At what biaxial strain in the (0001) plane does MoS2 (R3m) have a band gap of 0.767 eV, within 0.009 eV? Calculations with LDA in FLEUR answer this. Structural relaxation preceded these calculations and was done with PBE+D3(BJ). The data cover the settings -3, -2, -1 and 0 % and no others.

Starting at 0 % yields 0.688 eV. Too low a value at the very first setting, which lies at one end of the range, leaves settings on one side only. Of these, −2 % is tried next and gives 0.748 eV. The last two runs, joined by a straight line, point to roughly −2.6 %. −3 % is the closest setting available and yields 0.793 eV. Between −3 % and −2 %, which are neighbours among the available settings, the result passes through 0.767 eV, yet neither run lands within the tolerance. The search ends with −2 % as the closest, at 0.748 eV. Interpolating linearly gives about −2.4 %.